To find the share of Pb replaced by Sn at which LaPb3 (Cu3Au type) attains a formation energy of -0.585 eV/atom, within 0.007 eV/atom, we performed a series of MACE-MPA-0 calculations with MACE. Since runs are possible only at 0, 33.3, 66.7 and 100 %, the answer is restricted to these values.

At 66.7 %, the initial run gives -0.532 eV/atom. This value is too high, and since a single run does not show in which direction to proceed, a second calculation was performed at 100 %, giving -0.586 eV/atom. This value lies within the tolerance, so the search was complete after two runs. Interpolation between the existing runs indicates that exactly -0.585 eV/atom corresponds to a setting of about 99.4 %.